### Target minimum direct gap of Al3Ga5Se8 (P3m1) and the corresponding biaxial strain in the (0001) plane

We require the biaxial strain in the (0001) plane that brings the minimum direct gap of Al3Ga5Se8 (P3m1) to 2.32 eV (tolerance 0.05 eV). Runs were made with GPAW at the HSE06@PBE level. Structural relaxation was carried out separately, with r2SCAN+D3(BJ), prior to these calculations. Only the settings -2, -1, 0, +1 and +2 % are available for calculation.

The initial run was made at -2 % and gave 2.61 eV. Because the first setting was at the edge of the range and its value was too high, the remaining settings all lie in one direction. -1 % follows and returns 2.34 eV. This is within tolerance of the target, so the search ends after two runs.